### A search among crystals that contain magnesium for a wanted minimum direct gap

Calculations with LDA in the unnamed plane-wave code are used to search 15 crystals that contain magnesium. The target is a minimum direct gap of 1.51 eV, with a tolerance of 0.20 eV. One candidate is calculated at a time.

The table gives the mean atomic mass of each candidate. These values are known in advance.

\begin{tabular}{lrr}
\hline
candidate & structure & mean atomic mass (u) \\
\hline
MgSnO2 & P4mm & 43.8 \\
MgBe2As2 & P-3m1 & 38.4 \\
Mg2CdHg2Te3S2 & Cm & 100.9 \\
MgCdTe2 & I-42d & 98.0 \\
MgCdSe2 & I-42d & 73.7 \\
Mg6As3P & R-3m & 40.2 \\
MgCl2 & R-3m & 31.7 \\
MgZnO2 & P-4m2 & 30.4 \\
MgZn3O4 & C2/m & 35.6 \\
MgZn3Pb2Se6 & P31m & 92.4 \\
MgZn3Sn2Se6 & P31m & 77.6 \\
Mg3Cd5Te6Se2 & R3m & 97.4 \\
MgCdO2 & I-42d & 42.2 \\
MgCdS2 & I-42d & 50.2 \\
MgCN2 & R-3m & 16.1 \\
\hline
\end{tabular}

Among crystals that contain magnesium, a higher mean atomic mass mostly goes with a smaller minimum direct gap. We use this to guide the search. The starting candidate is MgCdS2. The value obtained is 2.09 eV. The value is too high. A higher mean atomic mass is called for, so MgCdSe2 comes next (73.7 u). The result is 1.46 eV. The search is complete after two runs. This is the crystal sought.